### Matching a required density within crystals of space group R3m

Which of 11 crystals of space group R3m has a density of 5.95 g/cm³, to within 0.10 g/cm³? Each candidate is calculated in turn with LDA in CP2K 2026.2.

Known values of mean atomic mass for the candidates are as follows.

```
candidate   mean atomic mass (u)
Si2GeSn2                      73
GaInS2                        62
MoTe2                        117
Ga3In2As5                     81
Zn3HgSe4                      89
AlIn4P5                       64
CuBiS2                        84
Ge4TeSe3                      82
MgZnSeS                       50
Sc2GeTe2S2                    69
Al2O3                         20
```

In earlier results for crystals of space group R3m, those with a higher mean atomic mass have mostly had a higher density. This trend, which holds for crystals of space group R3m, is used to guide the choice. The search starts with MoTe2, which gives 7.81 g/cm³. The result exceeds the target, so a crystal with a lower mean atomic mass is needed. Ga3In2As5, with 81 u, gives 5.54 g/cm³. A straight line through the last two results puts the target at a mean atomic mass of about 88 u. Of the candidates left, Zn3HgSe4 comes nearest (89 u), and it gives 6.35 g/cm³. Drawing a straight line through the two latest results gives a mean atomic mass of about 85 u. CuBiS2, with 84 u, is the nearest of those remaining and gives 6.36 g/cm³. The result for CuBiS2 moved away from the target, against the rule of thumb, so the mean atomic mass is not all that counts. As the result is too high, the search moves to a lower mean atomic mass, choosing Ge4TeSe3 (82 u). This gives 5.98 g/cm³. This crystal is therefore the one that was looked for, and no further candidates need checking.